## Finding a wanted minimum direct gap among crystals of space group C2/m that contain oxygen

This search asks which of 11 crystals of space group C2/m that contain oxygen has a minimum direct gap of 5.89 eV to within 0.10 eV. Candidates are calculated one by one with r2SCAN+D3(BJ)-ATM, using the unnamed plane-wave code. For guidance, the table below gives the known mean atomic mass of each candidate.

```
candidate,mean atomic mass (u)
GaInCu2O4,46.95
MgZnH4O4,15.77
GaInAg2O4,58.03
CdSn2O3,66.30
Mg4Zn3O7,28.95
SrCa4O5,32.79
MgSiO3,20.08
ScIn2Cu3O6,46.77
Ga2O3,37.49
Nb2O5,37.97
GaInAu2O4,80.31
```

For crystals of space group C2/m that contain oxygen, earlier results suggest that as the mean atomic mass rises, the minimum direct gap tends to fall. That helps in choosing which candidate to try.

The first candidate is ScIn2Cu3O6, and its minimum direct gap comes out as 1.42 eV.

Since the value is too low, we move to MgSiO3, which has a lower mean atomic mass (20.08 u). The result is 5.84 eV.

This is the crystal we were after, which ends the search after two runs.